Search for the biaxial strain in the (001) plane at which HfO2 (Pca2_1) reaches a given strain normal to the plane

At which biaxial strain in the (001) plane does the strain normal to the plane of HfO2 (Pca2_1) reach -0.47 %, within 0.10 %? Calculations with PBE in VASP 6.6.1 answer this. Each run must use one of the following settings: -2, -1, +1 and +2 %.

The search starts at +2 % with a result of -0.97 %.

It is known that a crystal that is stretched in a plane usually gets thinner across it. As the value so far is too low, +1 % is chosen next and yields -0.54 %.

With this result inside the tolerance, the search for -0.47 % is complete.